# Selecting from crystals of space group P4/m by effective hole mass

Among 10 crystals of space group P4/m, one with an effective hole mass of 1.790 mₑ, within 0.060 mₑ, is sought. Candidates are calculated one at a time with PBE in Quantum ESPRESSO.

Earlier calculations supply the minimum direct gap of the candidates, which the table below collects.

```
candidate  minimum direct gap (eV)
TaNbAg2O6                    1.362
Na2SnPbI6                    1.118
Na2TaNbO6                    2.257
KNa2SbBr6                    0.887
Li2TaNbO6                    2.425
Tl2SnPbI6                    1.096
KNa2SbCl6                    1.269
Cs2SnPbI6                    1.050
KNa2SbI6                     0.483
Sr2HfSnO6                    3.724
```

Among crystals of space group P4/m, a larger minimum direct gap has mostly come with a larger effective hole mass in earlier results, which guides the selection.

The first candidate is KNa2SbI6, with an effective hole mass of 1.111 mₑ. The result is too low, which points to a larger minimum direct gap. The next candidate is therefore TaNbAg2O6, with a minimum direct gap of 1.362 eV, and it gives 0.815 mₑ. For TaNbAg2O6, the result departs from the target despite the rule of thumb. The minimum direct gap is evidently not the only factor, and the search proceeds. Since the result is too low, Li2TaNbO6 is taken next, with its larger minimum direct gap of 2.425 eV. It gives 1.819 mₑ. This is the crystal in question, and no further candidates need be examined.